Which of 12 crystals that contain sodium has a band gap of 1.24 eV, within 0.10 eV? The band gap is calculated with revTPSS in VASP 6.6.1, one candidate at a time. The geometries come from an earlier relaxation with r2SCAN. The candidates and their known mean atomic masses:

| candidate | structure | mean atomic mass (u) |
|---|---|---|
| Na4ZnAsP | R3m | 37.6 |
| NaNO3 | R3m | 17.0 |
| NaLaZr2O6 | Imm2 | 44.0 |
| K2NaTaNb2O9 | Pm | 40.8 |
| NaLaZr2O6 | Fm-3m | 44.0 |
| Na3SbSe4 | I-43m | 63.3 |
| Na3Ga2In3N6 | P-6 | 45.5 |
| Na3TaNb2O9 | Amm2 | 38.6 |
| NaSb | P2_1/c | 72.4 |
| NaIO4 | I4_1/a | 35.6 |
| NaTaN2 | R-3m | 58.0 |
| Na2Hf3Cl8 | R3m | 66.5 |

Guide for crystals that contain sodium, from earlier results: a higher mean atomic mass mostly comes with a smaller band gap.

1. The first candidate is K2NaTaNb2O9. Its band gap comes out at 2.11 eV.
2. Too high, so next is NaTaN2, with its higher mean atomic mass (58.0 u). It comes out at 1.30 eV.

With this result the search is complete: this crystal meets 1.24 eV.